Using PBE in VASP 6.6.1, we determine the share of Hf replaced by Zr at which Ba2CaHf3O9 (Amm2) attains a formation energy of -3.31 eV/atom, to within 0.01 eV/atom. We compute this quantity only at 0, 33.3, 66.7 and 100 %.

The first run, at 66.7 %, gives -3.28 eV/atom.

This lies above the target, and one point cannot show how the value changes, so a second run follows at 33.3 %. It gives -3.31 eV/atom. This result lies within the tolerance, and the search ends.